My goal was a mean nearest-neighbour distance of 2.184 Å for TiNbC2 (R-3m), within 0.002 Å, by adjusting the shear strain between [1-100] and [11-20]. I did the calculations in VASP at the r2SCAN level. The settings available to me are 0, +1.8, +3.6 and +5.4 %, and nothing in between.

My first run, at 0 %, gave 2.197 Å.

The value from my first run was too high, and that run had used the last setting available in that direction. That left one side only, so I tried +3.6 % and got 2.173 Å.

A linear estimate from the two latest runs gives about +1.9 %. The nearest available setting is +1.8 %, and there the result was 2.185 Å.

Close enough to the target, so I stopped here.